Which of 15 crystals of three elements has a minimum direct gap of 2.621 eV, within 0.090 eV? We calculate the minimum direct gap for one candidate at a time, with r2SCAN+rVV10 in VASP. Relaxation of the structures was done earlier, with rev-vdW-DF2. The mean atomic mass is available for all candidates:

| candidate | structure | mean atomic mass (u) |
|---|---|---|
| SnBi4Te7 | P-3m1 | 154 |
| LiSbO2 | P4mm | 40 |
| PbSb2Te4 | R-3m | 137 |
| Sb2TeSe2 | R-3m | 106 |
| MgPbO2 | P4mm | 66 |
| La2GeI2 | R-3m | 121 |
| WMo3O12 | Pm | 41 |
| Mo4Se3S5 | P3m1 | 65 |
| Mo2TeS3 | Pmn2_1 | 69 |
| Sn3PbO4 | Cm | 78 |
| Mo2TeSe3 | P3m1 | 93 |
| BaSnO2 | P4mm | 72 |
| WMo3Te8 | Imm2 | 124 |
| SnPb3S4 | Pmm2 | 109 |
| InAlN2 | Pmma | 42 |

In earlier results for crystals of three elements, the minimum direct gap is mostly smaller where the mean atomic mass is higher. This is used to pick candidates. PbSb2Te4 comes first and gives 0.333 eV. Below target. The next candidate, WMo3O12, has a lower mean atomic mass of 41 u and gives 2.605 eV. This crystal is therefore the one looked for. Search complete after two runs.